Among 11 crystals of four elements, we look for one with a formation energy of -1.835 eV/atom, within 0.100 eV/atom, calculating each candidate separately with PBEsol in GPAW. The candidates and their known values of the mean atomic mass are given below.

```
candidate,structure,mean atomic mass (u)
Sc2BeP2Se,P-6m2,40.0
HfTiSiGe,P2_1/m,81.8
MgPb2SeS2,P-3m1,97.0
BaCaTi2O6,P4mm,36.9
Sn4TeSeS6,R3m,72.8
NbMnNiIr,Pmm2,99.7
Na4VSiF12,R-3m,22.2
Ca2Mg4Se3S3,P2/m,42.5
Sr2CoCuO6,P4/mmm,39.4
SnPbPBr,P2/m,109.2
NbMoCN,P4/mmm,53.7
```

Within crystals of four elements, those with a higher mean atomic mass have mostly shown a higher formation energy in earlier results, and this guides the search. We start with BaCaTi2O6, which gives -3.173 eV/atom. To bring the value up, the search moves to a higher mean atomic mass. With 72.8 u, Sn4TeSeS6 is chosen, and it gives -0.379 eV/atom. A linear estimate based on the last two results points to a mean atomic mass of about 54.1 u, and NbMoCN, the nearest remaining candidate at 53.7 u, yields -0.488 eV/atom. This is too high, so a crystal with a lower mean atomic mass is tried next: Sr2CoCuO6, whose mean atomic mass is 39.4 u. It gives -1.587 eV/atom. The search ends here without a match. From the results so far and the rule that guided the search, the wanted crystal should have a mean atomic mass between 36.9 u and 39.4 u, but none of the untried candidates falls in that range. The closest result came from Sr2CoCuO6, at -1.587 eV/atom.